Our question is this: which pressure brings the lattice parameter c of ScTaO4 (P-4m2) to 4.988 Å, to within 0.005 Å? To find out, we run calculations with PET-OMAD-S+D3(BJ) in UPET. We can only run the calculations at the following settings: 0, 2.5, 5, 7.5 and 10 GPa. Values in between are not available.

Our first run is at 2.5 GPa. It gives 5.052 Å. So far the value is too high. Here some physics helps: pressure usually shortens the lattice parameters. Following that, we try 5 GPa and get 5.024 Å. A linear estimate based on the last two runs points to about 8.2 GPa. At 7.5 GPa, the nearest available setting, the result is 4.998 Å. Since the last step helped but fell short, the next run goes further, to 10 GPa. It gives 4.973 Å. So the search ends without a match. The target, 4.988 Å, lies between the results of the neighbouring settings 7.5 GPa and 10 GPa, and neither is close enough. Of the two, 7.5 GPa comes closest with 4.998 Å. If we join the two results with a straight line, it crosses the target at about 8.5 GPa.